Target: a density of 5.18 g/cm³ for BAs (zinc blende), within 0.01 g/cm³, to be reached by adjusting the biaxial strain in the (001) plane. Runs use PBEsol in ABINIT. Calculations are available at 0, +0.75, +1.5 and +2.25 % and at no other settings.

A first calculation at 0 % yields 5.25 g/cm³.

Next run: +0.75 %, chosen because the value is too high and stretching a crystal usually lowers its density. It gives 5.19 g/cm³.

Target reached within the tolerance after two runs, so no further runs are needed.